**Screening crystals of space group C2/c for a given minimum direct gap**

Using PBEsol in VASP, the minimum direct gap is calculated for candidates from a set of 10 crystals of space group C2/c, one after another, until one reaches 4.29 eV within 0.10 eV.

The following table summarizes the formation energy of the candidates, as obtained in earlier calculations.

\begin{tabular}{lr}
\hline
candidate & formation energy (eV/atom) \\
\hline
ScAuO3 & -1.8156 \\
Pb2TeO5 & -1.2255 \\
GaAuO3 & -0.9265 \\
NaSbO2 & -1.5693 \\
Sc2AlN3 & -1.7537 \\
AlTlF4 & -2.9934 \\
Pb2TeSe5 & -0.1534 \\
FeP4 & -0.4843 \\
TiGe2O6 & -2.1816 \\
Pb2TeS5 & -0.1398 \\
\hline
\end{tabular}

Earlier results for crystals of space group C2/c indicate that the formation energy and the minimum direct gap mostly move in opposite directions. Candidates with a higher formation energy are therefore expected to have a smaller minimum direct gap.

Starting with NaSbO2, the search obtains a minimum direct gap of 1.26 eV. This is too low, so the next candidate should have a lower formation energy: TiGe2O6, with −2.1816 eV/atom. It gives 3.18 eV. Because the last result is too low, the search moves to a crystal with a lower formation energy, namely AlTlF4 (−2.9934 eV/atom). The result is 4.41 eV. The interval from −2.9934 eV/atom to −2.1816 eV/atom is where, according to the results and the guiding rule, the formation energy of the wanted crystal should lie. None of the candidates not yet computed falls inside it, and the search therefore ended without a result. Its closest approach was AlTlF4, at 4.41 eV.